The aim is to find, among 16 crystals of space group Cm, a crystal whose minimum direct gap equals 2.955 eV to within 0.100 eV. Candidates are evaluated successively by PW91 calculations with SIESTA. The following table gives the mean nearest-neighbour distance of the candidates, taken from previous calculations.

| candidate | mean nearest-neighbour distance (Å) |
|---|---|
| ScAl3O6 | 1.828 |
| ScGa3O6 | 1.907 |
| Al4Ga2As5P | 2.459 |
| LuScTa2O8 | 1.960 |
| Zn3CdO4 | 2.024 |
| MgZn3Cd2O6 | 2.029 |
| Cs2Rb2Se3S3 | 2.767 |
| AlBN2 | 1.600 |
| MgZn3O4 | 1.995 |
| Al4As3P | 2.444 |
| MgZn2CdO4 | 2.019 |
| Mg3CdO4 | 2.027 |
| ZrTi3O8 | 1.935 |
| CdSn3O4 | 2.231 |
| Al3GaO6 | 1.820 |
| HfTi3O8 | 1.882 |

The choice of the next candidate is informed by earlier results for crystals of space group Cm, in which the minimum direct gap tends to be smaller where the mean nearest-neighbour distance is larger.

We begin with Zn3CdO4, for which the minimum direct gap comes out as 0.446 eV. With the result too low, Al3GaO6 is selected for its smaller mean nearest-neighbour distance (1.820 Å). Its calculated value is 3.737 eV. A straight line through the last two results places the target at a mean nearest-neighbour distance of about 1.868 Å. Among the remaining candidates, HfTi3O8 (1.882 Å) comes closest and gives 2.900 eV. Its result meets the target of 2.955 eV, so this is the crystal that was looked for.